Search for the pressure that gives Nb (bcc) a target mean nearest-neighbour distance

At which pressure does Nb (bcc) have a mean nearest-neighbour distance of 2.853 Å? A deviation of up to 0.002 Å is accepted. The search uses r2SCAN calculations run in GPAW 26.7.0. Only the settings 0, 1.5, 3 and 6 GPa are available for runs.

The first setting is 0 GPa. It yields 2.861 Å.

The last result was too high. It follows from physics that pressure usually brings the atoms closer together. The search accordingly proceeds to 3 GPa. The run gives 2.846 Å.

By a straight line through the last two points, the target lies near 1.6 GPa. 1.5 GPa is the nearest setting available. It yields 2.854 Å.

At 1.5 GPa the value is 2.854 Å. This is close enough to 2.853 Å. In total, three runs were made.